We used the unnamed code with PBEsol to work out which share of Al replaced by Ga gave AlAgSe2 (P-4m2) a mean nearest-neighbour distance of 2.4673 Å, allowing 0.0010 Å either way. Only the settings 0, 33.3, 66.7 and 100 % are admissible for the calculations.

We started at 100 % and got 2.4790 Å.

That first run, at the outermost setting, gave a value that was too high. Nothing lay past it, so we went the other way to 33.3 %, and the result was 2.4642 Å.

We had the target bracketed by 33.3 % and 100 %, so we picked 66.7 % from the range between them and got 2.4691 Å.

We ran out of settings without a match. The neighbouring settings 33.3 % and 66.7 % bracketed 2.4673 Å, yet both results missed the tolerance. Of the two, 66.7 % came closest, at 2.4691 Å. Drawing a straight line between them put the target at roughly 54 %.